We want to find, among 11 crystals of space group Cmcm, a crystal with a formation energy of -2.37 eV/atom, allowing 0.09 eV/atom either way. The formation energy is calculated for one candidate after another with PBEsol in SIESTA 5.4.2.

The table below lists the volume per atom of each candidate, taken from earlier calculations.

```
candidate  volume per atom (Å³)
NaNiF3                     10.9
NaCoF3                     11.0
AgAu2Sn                    18.9
Al2SnO5                    11.3
NbV2C                      11.7
Na2SnO3                    15.1
MnGa6                      15.5
SrO2                       17.0
TaSbSe5                    45.6
ZrNi                       16.1
Na2PdAs2                   22.3
```

Earlier results tell us something helpful about crystals of space group Cmcm: those with a larger volume per atom mostly have a higher formation energy. We let this guide the search. We start with ZrNi. The calculation gives -0.47 eV/atom. The result is above the target. Following the rule of thumb, we move to a smaller volume per atom and choose NaNiF3 (10.9 Å³), which gives -2.32 eV/atom. This lies within the tolerance, so the search ends with this crystal.